For Cd5Te2SeS2 (R3m), the aim is to find the biaxial strain in the (0001) plane at which the density comes to 5.423 g/cm³, within 0.010 g/cm³, using PBEsol calculations in VASP. Only the settings -2, -1, 0, +1 and +2 % were available for the runs.

Starting at 0 %, the calculation gives 5.488 g/cm³. It is known that stretching a crystal usually lowers its density. With the present value too high, the next run therefore uses +2 %, which yields 5.367 g/cm³. The last two runs, joined by a straight line, place the target at about +1.1 %. At +1 %, the nearest setting to that, the result is 5.427 g/cm³. With 5.427 g/cm³ at +1 %, the target of 5.423 g/cm³ is met, after three runs in total.

The complete set of runs, arranged in the order in which they were made, is given in the table that follows.

\begin{tabular}{lr}
\hline
strain (\%) & density (g/cm³) \\
\hline
0 & 5.488 \\
2 & 5.367 \\
1 & 5.427 \\
\hline
\end{tabular}